# Adjusting biaxial strain in the (100) plane to bring WGe2 (I4/mmm) to a target volume per atom

Target for WGe2 (I4/mmm): a volume per atom of 15.63 Å³, within 0.02 Å³. I vary the biaxial strain in the (100) plane and calculate each setting with PBE in GPAW. Runs are possible at -0.5, 0, +0.5 and +1 % only, so I have to work with those points.

Starting point: +0.5 %, giving 15.53 Å³. Stretching a crystal usually gives it more volume. With the current value too low, that points me to +1 %, and the run there gives 15.63 Å³. Close enough to 15.63 Å³. I stop the search after two runs.